# Finding the pressure that gives Na6GeS (P-6m2) a chosen mean nearest-neighbour distance

At which pressure does the mean nearest-neighbour distance of Na6GeS (P-6m2) reach 2.8757 Å, within 0.0070 Å? PBE calculations in GPAW answer this. The set of possible settings consists of 0, 1, 2 and 4 GPa and nothing in between.

The search begins at 0 GPa, which gives 2.9569 Å. The current result is too high. We use the fact that pressure usually brings the atoms closer together and choose 2 GPa as the next setting. This run gives 2.8775 Å. This matches the target 2.8757 Å within the tolerance, so no further run is needed. The search uses two runs.